To find the biaxial strain in the (001) plane at which Si3Ge (P-4m2) has a mean nearest-neighbour distance of 2.345 Å, within 0.002 Å, a series of Tersoff calculations was run in LAMMPS. Runs can be performed at -4.5, -3, -1.5 and 0 %, and at no settings in between.

Starting from 0 %, the first result is 2.367 Å.

At this point the result is too high. It is known that stretching a crystal usually moves its atoms apart. This points the search toward -3 %, where the value is 2.344 Å.

This is within the tolerance of the target, so the search ends here.

Between the runs, the value would equal 2.345 Å exactly at roughly -2.87 %, by interpolation.